At what pressure does the volume per atom of H4C8N (P-1) reach 9.469 Å³, to within 0.070 Å³? We answer this with r2SCAN+D3(BJ) calculations in the unnamed code. Calculations are available only at 0, 1, 2 and 3 GPa, so the answer has to be one of these settings.

A first calculation at 0 GPa yields 10.097 Å³. With the value too high, the relevant fact is that pressure lowers the volume per atom. Accordingly the next run uses 1 GPa, giving 9.453 Å³. We have thus reached 9.469 Å³ within the tolerance, and the search finishes here.